Na3VO4 (I-42m): band gap against biaxial strain in the (001) plane

Problem: find the biaxial strain in the (001) plane at which the band gap of Na3VO4 (I-42m) reaches 6.515 eV within 0.005 eV. The band gap is calculated with r2SCAN0 in the unnamed plane-wave code. Before the calculations reported here, each structure was relaxed using PBEsol. Only the settings 0, +0.8, +1.6 and +2.4 % can be computed.

A first calculation at 0 % returns 6.608 eV. With +1.6 %, the next run gives 6.552 eV. This setting was chosen because the first run, made at the outermost available setting, gave a value above the target, which leaves settings on one side only. The linear estimate based on the last two runs is +2.66 %. At +2.4 %, the nearest setting available, the result is 6.513 eV. At +2.4 %, with 6.513 eV, the target of 6.515 eV is met after three runs.